## Finding the biaxial strain in the (001) plane at which SiGe3 (Cm) reaches a wanted in-plane stress

We look for the biaxial strain in the (001) plane at which SiGe3 (Cm) has an in-plane stress of 2.1 GPa (to within 0.5 GPa), using PBEsol in GPAW 26.7.0. Runs can be performed at -3, -1.5, +1.5 and +3 %, but not at any intermediate setting.

At -1.5 %, the first result is -2.5 GPa. The value we have is too low, and more stretching needs more tensile stress. This places the next run at +1.5 %, which returns 2.2 GPa. This lies within the tolerance, which completes the search.